Calculations with SevenNet-l3i5 in SevenNet 0.13.0, done one candidate at a time, are used to find which of 15 crystals that contain titanium has a formation energy of −0.738 eV/atom within 0.100 eV/atom.

Known values of mean atomic mass for all candidates are listed below.

```json
[
  {"candidate": "Ca2ZrTiO6 (Fm-3m)", "mean atomic mass (u)": 31.5},
  {"candidate": "TiSnC2 (R-3m)", "mean atomic mass (u)": 47.6},
  {"candidate": "HfTi3VN5 (R3m)", "mean atomic mass (u)": 44.3},
  {"candidate": "HfTiBr6 (Fm-3m)", "mean atomic mass (u)": 88.2},
  {"candidate": "TiNiSi (half-Heusler)", "mean atomic mass (u)": 44.9},
  {"candidate": "TiO2 (Pbcn)", "mean atomic mass (u)": 26.6},
  {"candidate": "ZrTi4N5 (Immm)", "mean atomic mass (u)": 35.3},
  {"candidate": "Zr2TiSiO8 (Cmmm)", "mean atomic mass (u)": 32.2},
  {"candidate": "TiCu (R-3m)", "mean atomic mass (u)": 55.7},
  {"candidate": "CaLa2TiO6 (R-3)", "mean atomic mass (u)": 46.2},
  {"candidate": "La2TiFeS6 (Fm-3m)", "mean atomic mass (u)": 57.4},
  {"candidate": "Ti3Al2Mo3C4 (P-3m1)", "mean atomic mass (u)": 44.5},
  {"candidate": "Ca2Ti2O5 (P4/mmm)", "mean atomic mass (u)": 28.4},
  {"candidate": "TiSi3O8 (C222)", "mean atomic mass (u)": 21.7},
  {"candidate": "ZrTiSe4 (P-4m2)", "mean atomic mass (u)": 75.8}
]
```

Among crystals that contain titanium, a higher mean atomic mass has mostly gone with a higher formation energy in earlier results, and the search uses this to choose. Starting with ZrTi4N5 gives −1.717 eV/atom. The value is below the target. A candidate with a higher mean atomic mass, TiSnC2 at 47.6 u, gives 0.352 eV/atom. The last two points, taken on a straight line, suggest a mean atomic mass of about 41.1 u. The best remaining match is HfTi3VN5, with 44.3 u, and its result is −1.597 eV/atom. With the result too low, TiNiSi is chosen for its higher mean atomic mass of 44.9 u. It returns −0.791 eV/atom. This crystal matches the target of −0.738 eV/atom and is the one that was looked for. The search ends after four runs.